## Selection of a crystal with a target transverse speed of sound from crystals that contain zinc

Among 12 crystals that contain zinc, the one with a transverse speed of sound of 1.709 km/s, within 0.100 km/s, was sought. The transverse speed of sound was calculated for one candidate at a time with r2SCAN in the unnamed code.

The mean nearest-neighbour distance of each candidate, as known from earlier calculations, is listed in the following table.

| candidate | mean nearest-neighbour distance (Å) |
|---|---|
| MgZnCdO3 (P3m1) | 1.99 |
| ZnAlGaO4 (Imma) | 1.93 |
| Zn3TeSeS (P3m1) | 2.44 |
| ZnCdO2 (P-4m2) | 2.03 |
| ZnGeAs2 (I-42d) | 2.45 |
| ZnO (zinc blende) | 1.97 |
| Zn2Cd3Hg3Se8 (Cmm2) | 2.54 |
| ZnCd2Co6Si3 (Cmmm) | 2.40 |
| ZnHgSe2 (Cm) | 2.51 |
| ZnGaAu (half-Heusler) | 2.62 |
| ZnHgS2 (P6_3mc) | 2.39 |
| ScZnAlO4 (Imma) | 1.96 |

In the search, use was made of the tendency, seen in earlier results for crystals that contain zinc, of a larger mean nearest-neighbour distance to go mostly with a lower transverse speed of sound. A value of 4.495 km/s was obtained for the first candidate, ScZnAlO4. This result is too high, so a candidate with a larger mean nearest-neighbour distance was taken next: ZnGaAu, with a mean nearest-neighbour distance of 2.62 Å. It gave 1.036 km/s. By a linear estimate from the two latest results, the target corresponds to a mean nearest-neighbour distance of about 2.49 Å. The closest remaining candidate, ZnHgSe2 at 2.51 Å, yielded 1.688 km/s. With this, the sought crystal was found after three runs in total.